Which of the 13 crystals that contain phosphorus has a band gap of 2.72 eV, to within 0.08 eV? The band gap is calculated for one candidate at a time with PBE0@PBE in GPAW 26.7.0. The crystal structures were relaxed beforehand with PBEsol. The candidates, with their known values of mean atomic mass, are as follows.

| candidate | mean atomic mass (u) |
|---|---|
| Ga2InP3 (P3m1) | 57.9 |
| AlIn2As2P (Cm) | 72.9 |
| Ca3AsPO8 (R3m) | 27.2 |
| AlGa2As2P (I-4m2) | 57.9 |
| AlGaAsP (I2_12_12_1) | 50.7 |
| Al2Ga3InP6 (P-4m2) | 47.0 |
| In7As3P4 (Cm) | 82.3 |
| Ca6AsPN2 (P4/mmm) | 37.4 |
| GaAlP2 (Pmc2_1) | 39.7 |
| InPS4 (I-4) | 45.7 |
| Al3GaP4 (P-43m) | 34.3 |
| GaIn2P3 (Imm2) | 65.4 |
| AlGa2InAsP3 (Pm) | 56.1 |

In earlier results for crystals that contain phosphorus, crystals whose mean atomic mass is higher mostly have a band gap that is smaller. This trend steers the search.

For the first candidate, GaAlP2, the result is 2.83 eV. The result lies above the target. We therefore move to a higher mean atomic mass and try InPS4 (45.7 u), which gives 4.08 eV. Unexpectedly, InPS4 moves the result away from the target, indicating that more than the mean atomic mass is at work. Further candidates are therefore calculated. Since the value is too high, Ga2InP3 is tried next because of its higher mean atomic mass of 57.9 u. Its result is 2.52 eV. A straight line through the last two results puts the target at a mean atomic mass of about 56.3 u. Of the remaining candidates, AlGa2InAsP3 comes closest (56.1 u), and it gives 2.42 eV. Against the rule of thumb, AlGa2InAsP3 takes the value further from the target. Clearly the mean atomic mass is not all that matters, and the search goes on. As the value falls short of the target, a crystal with a lower mean atomic mass is chosen next. This is AlGaAsP, at 50.7 u, and the result is 2.51 eV. The last result is short of the target, so the search moves to Al2Ga3InP6, which has a lower mean atomic mass (47.0 u). It returns 2.74 eV. With this result inside the tolerance, the crystal sought has been found.